We search for the share of Ga replaced by Zn that brings the lattice parameter c of AlGa3PN3 (Cm) to 5.829 Å within 0.004 Å, using PET-OMat-S in UPET. The setup permits calculations at 0, 5.56, 8.33 and 16.67 % and at no other settings.

At 8.33 %, the first run yields 5.877 Å.

With the value too high and only one run done, we test 16.67 % to find the direction. It returns 5.916 Å.

The last step goes the wrong way, so the next run moves to the other side, 5.56 %. It gives 5.862 Å.

That moves toward the target but falls short, so we continue to 0 % and get 5.827 Å.

This lies within the tolerance around the target of 5.829 Å, so the search stops after four runs.

Between the calculated points, the value reaches exactly 5.829 Å at roughly 0.32 %.

The following table collects all runs from this study in the order they were carried out.

| share replaced (%) | c (Å) |
|---|---|
| 8.33 | 5.877 |
| 16.67 | 5.916 |
| 5.56 | 5.862 |
| 0 | 5.827 |